For SnO (P4/nmm), we searched for the strain along [110] under uniaxial stress at which the volume per atom equals 16.55 Å³ to within 0.03 Å³, using HSE06+D3(BJ) as implemented in the unnamed code. Only the settings -2.4, -1.2, 0, +1.2 and +2.4 % are accessible in these calculations.

The search begins at +1.2 %, with a result of 16.67 Å³.

At this point the value is too high. It is known that stretching a crystal usually gives it more volume. Following this, we chose 0 %, which gives 16.54 Å³. That result lies within the tolerance, so the search stops after two runs.